We look for the biaxial strain in the (0001) plane at which AlGaO3 (R-3) has a density of 5.13 g/cm³, within 0.01 g/cm³, and run MACE-MPA-0 calculations in MACE 0.3.16 to find it. Runs exist only at the following settings: -1.5, -0.75, 0, +0.75 and +1.5 %.

The search begins at 0 %, which gives 5.15 g/cm³. So far the result is too high. Because stretching a crystal usually lowers its density, the next run uses +1.5 % and obtains 5.04 g/cm³. With the target between the values at 0 % and +1.5 %, we try +0.75 % next. It gives 5.09 g/cm³. No setting meets the target. The results at 0 % and +0.75 %, two neighbouring settings, bracket 5.13 g/cm³, but neither lies within the tolerance. The closest is 0 %, with 5.15 g/cm³, and a straight line between the two results reaches the target at about +0.25 %.